Calculations with PET-OMAD-S in UPET are used to determine the strain along [1-100] under uniaxial stress at which Zr3Hf2N5 (R-3m) attains a transverse strain of 0.8 %, to within 0.1 %. Runs are possible at no settings other than -2.4, -1.2, +1.2 and +2.4 %, so the question can be answered only to within the spacing of this set.

The first run, at −1.2 %, gives 0.4 %. It is known that a crystal that is stretched in one direction usually shrinks across it. With the current value too low, this fixes the side on which the search must continue, and the run with −2.4 % returned 0.8 %. The value is within the tolerance, so the search stops at this point.